Which of 11 crystals that contain gold has a maximum zone-centre phonon frequency without LO shift of 94.7 cm⁻¹, within 20.0 cm⁻¹? To find out, the maximum zone-centre phonon frequency without LO shift is calculated with SevenNet-l3i5 in SevenNet for one candidate at a time.

The table that follows lists the volume per atom of each candidate, taken from earlier calculations.

```
candidate,structure,volume per atom (Å³)
AuSn2Bi2,C222,28.261
CuAuSnBi,P3m1,22.831
Cu5Au3O4,C2,14.464
AlAuO3,C2/c,11.877
Al2AgAuO4,P-6m2,11.471
AlCuAu2,I-4m2,15.803
Sr2LiAuO4,P4/mmm,14.459
AuSn2Sb2,Aea2,26.521
NaAuSe,Cmme,33.472
Ni3Au,R-3m,13.161
Li2AuAsSe4,P-42m,25.200
```

Within crystals that contain gold, earlier results show the maximum zone-centre phonon frequency without LO shift mostly falling as the volume per atom rises, so that a larger volume per atom points to a lower maximum zone-centre phonon frequency without LO shift. This guides the selection.

The first candidate is Sr2LiAuO4, whose maximum zone-centre phonon frequency without LO shift comes out at 570.7 cm⁻¹. Being too high, the value points to a larger volume per atom. Accordingly, AuSn2Bi2 (28.261 Å³) is calculated next, giving 96.9 cm⁻¹. With this result inside the tolerance, the search among the crystals stops here.